**Screening crystals that contain antimony for a chosen effective electron mass**

The search covers 13 crystals that contain antimony, with an effective electron mass of 0.673 mₑ, within 0.020 mₑ, as the aim. One candidate at a time is calculated with PBE in CP2K 2026.2. The calculations start from structures relaxed earlier with PBEsol.

Earlier calculations supply the minimum direct gap of the candidates, which the table below collects.

```
candidate    structure  minimum direct gap (eV)
TaSbO5            Cmcm                     1.28
Al2SbAs           P3m1                     0.31
Ca4SbAsO          I4mm                     1.35
NbSn2SbO6         Amm2                     1.32
Al4InSb2As3        R3m                     0.46
AlGaInSb3           Cm                     0.35
Cs3Sb            Fm-3m                     1.15
TaBiSb2O10        Amm2                     1.09
Al6GaSb7         I-4m2                     0.99
TaNb2SbO10        P4mm                     1.02
Al4SbAs3            Cm                     0.91
TaBi2SbO8           Cm                     2.94
NbGe2SbO6         Amm2                     1.83
```

In crystals that contain antimony, as earlier results show, the effective electron mass mostly rises with the minimum direct gap, being larger where the minimum direct gap is larger, and the choice follows this. The search starts with Al2SbAs, which gives 0.103 mₑ. This result is too low, so a crystal with a larger minimum direct gap is taken next: NbGe2SbO6, with a minimum direct gap of 1.83 eV. It gives 0.450 mₑ. A linear estimate from the last two results places the target near a minimum direct gap of 2.81 eV. The closest remaining candidate is TaBi2SbO8 (2.94 eV), which gives 0.997 mₑ. The search ends here. Its guiding rule and the values found so far require a minimum direct gap between 1.83 eV and 2.94 eV, a range that none of the untried candidates occupies. The closest value, 0.450 mₑ, was found for NbGe2SbO6.